Using r2SCAN in the unnamed plane-wave code, we look for the strain along [1-100] under uniaxial stress at which MoP (P6_3/mmc) has a uniaxial stress of 5.950 GPa, give or take 0.800 GPa. The settings we can compute are limited to -3, -1.5, +1.5 and +3 %.

We start at -3 %, which gives -9.158 GPa. With the value too low at this point, the physics helps: more stretching needs more tensile stress. Following that, the next setting is -1.5 %, which gave -4.507 GPa. Following a straight line through the last two runs, the target falls at about +1.9 %. So the next run is at +1.5 %, the nearest available setting, giving 4.285 GPa. We are getting closer but have not reached the target yet, so we continue to +3 %, which gives 8.328 GPa. Neither +1.5 % nor +3 % gets within the tolerance of the target, although 5.950 GPa sits between their results and the two settings are neighbours. The closer result belongs to +1.5 %, at 4.285 GPa. Drawing a straight line between the two results, the target would be reached at about +2.1 %.